## Which strain along [100] under uniaxial stress gives Ta3Nb3Ga2 (Pmm2) the volume per atom I want

The question here is which strain along [100] under uniaxial stress gives Ta3Nb3Ga2 (Pmm2) a volume per atom of 16.63 Å³, within 0.01 Å³. I calculated it with PET-OMAD-S in UPET 0.3.1. I have -3, -2, -1 and 0 % to choose from when setting up runs, and nothing in between.

At 0 % the result is 16.83 Å³.

The result so far is too high. Since stretching a crystal usually gives it more volume, I moved to -1 %, which gives 16.75 Å³.

Still short of the target in the same direction. At -3 % the result is 16.60 Å³.

The runs at -3 % and -1 % bracket the target. At -2 %, which lies between them, the result is 16.67 Å³.

Result of the search: no setting fits. 16.63 Å³ falls between the results for the neighbouring settings -3 % and -2 %, outside the tolerance of both. Closest is -3 % (16.60 Å³). A straight line through the two results crosses the target at about -2.6 %.